At which biaxial strain in the (010) plane does the density of TiTaAl3Co (Amm2) reach 6.80 g/cm³, within 0.01 g/cm³? Calculations with PET-OMat-S in UPET 0.3.1 are used to find out. Runs can be done only at 0, +0.75, +1.5 and +2.25 %, and at no other settings.

Run one is at +1.5 % and comes out at 6.72 g/cm³.
So far the result is too low, and stretching a crystal usually lowers its density. That points to 0 %, and the run there gives 6.81 g/cm³.
That is within tolerance of the target, so the search stops here after two runs.